**Tuning the mean nearest-neighbour distance of CoAs (Pnma) by biaxial strain in the (001) plane**

This section reports on a search for the biaxial strain in the (001) plane at which CoAs (Pnma) attains a mean nearest-neighbour distance of 2.2979 Å, with a tolerance of 0.0010 Å. All runs use SevenNet-l3i5 in SevenNet. It should be noted that results can be obtained only at -3, -1.5, 0, +1.5 and +3 %.

The initial run was made at 0 % and produced 2.3049 Å. The value obtained so far is too high. Since stretching a crystal usually moves its atoms apart, the next run was made at −3 %, which gives 2.2915 Å. On a straight-line estimate through the last two results, the target lies at about −1.6 %. The next run was therefore made at −1.5 %, the nearest possible setting, and gave 2.2975 Å. This lies within the tolerance of the target, and the search is concluded after three runs.